Density of states near the Fermi level search among crystals of space group Amm2

Task: find which of 8 crystals of space group Amm2 has a density of states near the Fermi level of 0.339 states/eV per atom, within 0.010 states/eV per atom. Density of states near the Fermi level calculated one candidate at a time with WC in Quantum ESPRESSO 7.5. Structures relaxed beforehand with PBEsol. Known mean atomic mass for all candidates:

```
candidate	mean atomic mass (u)
La2CoPdSi4	69.44
Ba2SiGe	93.84
CsB3C5	25.04
Hf2NiCu	119.80
Ni2Pd3PtSi3	79.55
MgScGe2	53.63
La2AuPdSi4	86.69
BaB3C5	25.54
```

Guide for the search: in earlier results for crystals of space group Amm2, density of states near the Fermi level mostly rises with mean atomic mass, a higher mean atomic mass going with a higher density of states near the Fermi level. Run 1, Ni2Pd3PtSi3: density of states near the Fermi level 0.212 states/eV per atom. Below target, so higher mean atomic mass next: Ba2SiGe, mean atomic mass 93.84 u, gives 0.342 states/eV per atom. That meets the target of 0.339 states/eV per atom, so this crystal is the one looked for. Stopped after two runs.